This section locates, by PBEsol calculations in VASP 6.6.1, the share of S replaced by Se for which the density of NbCu3S4 (P-43m) equals 5.056 g/cm³ within 0.070 g/cm³. Calculations are available only at 0, 25, 50, 75 and 100 %.

A first run at 75 % returns 5.362 g/cm³.

The result lies above the target. To establish the direction, a second run at 50 % is needed, and it gives 5.024 g/cm³.

With this, the search for 5.056 g/cm³ is complete after two runs.